The band gap of 11 sheets that contain platinum is calculated one by one with PBE+D3(BJ) in VASP until one comes to 1.542 eV within 0.040 eV.

Earlier calculations give the mean nearest-neighbour distance of each candidate, listed below.

```
candidate                             form  mean nearest-neighbour distance (Å)
Pt2SnSe6                      single layer                                2.538
Pt4SnSe10                         2 layers                                2.531
PtTeS                             5 layers                                2.561
HfPtTe2Se2                        2 layers                                2.614
Pt3Te2                            3 layers                                2.646
PtO2        turned 180°, O over a deeper O                                2.046
Pt3Se5S                           2 layers                                2.478
HfPt3Se5S3                    single layer                                2.466
PtTe2                         single layer                                2.690
PtSnSeS3                          2 layers                                2.446
Pt2Te2SeS                         2 layers                                2.575
```

Among sheets that contain platinum, a larger mean nearest-neighbour distance has mostly gone with a smaller band gap in earlier results. The choice of the next candidate relies on this, within sheets that contain platinum only. HfPtTe2Se2 comes first and gives 0.000 eV. The next candidate, PtSnSeS3, has a smaller mean nearest-neighbour distance of 2.446 Å and gives 0.988 eV. Too low: the search moves to a smaller mean nearest-neighbour distance, choosing PtO2 (2.046 Å). The result is 1.524 eV. The value lies within the tolerance, so this crystal is the answer to the search.